We look for the biaxial strain in the (0001) plane at which Lu2YSc3O9 (P3m1) has a minimum direct gap of 3.75 eV. A deviation of up to 0.02 eV is accepted. Each run is a PBEsol calculation with VASP 6.6.1. Runs can be done at -3, -1.5, 0, +1.5 and +3 % and nowhere else. Any answer has to come from one of these settings.

The first run, at 0 %, gives 3.82 eV. The result lies above the target. A second run at −3 % should show the direction. It gives 4.00 eV. A straight line through the last two runs reaches the target at about +1.2 %. The nearest available setting is +1.5 %, which gives 3.74 eV. That is within the tolerance of the target. The search ends here.

This table gathers all runs described so far. Each row is one run, in order.

| strain (%) | minimum direct gap (eV) |
|---|---|
| 0 | 3.82 |
| −3 | 4.00 |
| 1.5 | 3.74 |